## A target minimum direct gap among crystals that contain tin

Which of 13 crystals that contain tin has a minimum direct gap of 3.59 eV, within 0.10 eV? The minimum direct gap is calculated for one candidate at a time with RPBE in VASP. The structures used here come from an earlier relaxation with PBE.

We know the mean atomic mass of all candidates beforehand. It is given in the table.

| candidate | mean atomic mass (u) |
|---|---|
| SnF2 (P4_12_12) | 52.2 |
| HfSn3C4 (P-43m) | 72.8 |
| Ge3SnTe2SeS (Pm) | 87.9 |
| GeSnC2 (P3m1) | 53.8 |
| HfSnO4 (P-4m2) | 60.2 |
| MoSnH2O6 (R-3) | 31.3 |
| Si3SnO8 (C2) | 27.6 |
| SnC (P6_3mc) | 65.4 |
| Cd4SiGeSn2O12 (R-3) | 49.0 |
| Ca2TiSnO6 (Amm2) | 34.3 |
| ZrHf2Si4SnO16 (Immm) | 39.0 |
| Ba2SrSn3O9 (Cmmm) | 57.5 |
| Ca2ZrSnO6 (Amm2) | 38.6 |

Among crystals that contain tin, a higher mean atomic mass has in earlier results mostly gone together with a smaller minimum direct gap. The search draws on this tendency.

Starting with SnC, we obtain 0.71 eV. Too low a result points to a crystal with a lower mean atomic mass. The choice is Si3SnO8, with 27.6 u. It yields 3.59 eV. This meets the target of 3.59 eV within the tolerance. The crystal sought has been found after two runs.